Here is the question. Which of these 11 crystals that contain yttrium has a minimum direct gap of 4.570 eV, within 0.200 eV? We calculate the minimum direct gap one candidate at a time, with r2SCAN in VASP 6.6.1. We start from what earlier calculations give us. That is the formation energy of every candidate, listed below.

| candidate | structure | formation energy (eV/atom) |
|---|---|---|
| Y2Te2Se | P-6m2 | -1.643 |
| YSc5N6 | Cmmm | -2.138 |
| YSc2AlN4 | Cm | -1.830 |
| Y4HfGe3O14 | R-3m | -3.165 |
| YF3 | Fm-3m | -4.224 |
| YAl3C3 | P6_3/mmc | -0.502 |
| Y5GaN6 | P-6m2 | -1.570 |
| YGa3InN5 | Imm2 | -0.420 |
| YScO3 | P3m1 | -3.800 |
| La2YSc3O9 | P3m1 | -3.665 |
| YSc2AlN4 | Pmmm | -1.837 |

For crystals that contain yttrium, a higher formation energy mostly goes with a smaller minimum direct gap. That is what earlier results show. So it guides which candidate we pick.

We start with YAl3C3. The result is 1.235 eV. The result is too low, so the next formation energy should be lower. YSc5N6 has -2.138 eV/atom. It gives 0.385 eV. The result for YSc5N6 moved away from the target. That goes against the rule of thumb. So the formation energy is not all that matters. We fell short. So we pick YF3, which has a lower formation energy of -4.224 eV/atom. The result is 6.877 eV. Use the last two results for a linear estimate. It gives a formation energy near -3.483 eV/atom. The best match left is La2YSc3O9, at -3.665 eV/atom, which gives 3.594 eV. The last two results define a straight line. That line reaches the target near a formation energy of -3.831 eV/atom. So we take YScO3, at -3.800 eV/atom, and get 4.504 eV. This meets 4.570 eV within the tolerance. So the search has found its crystal.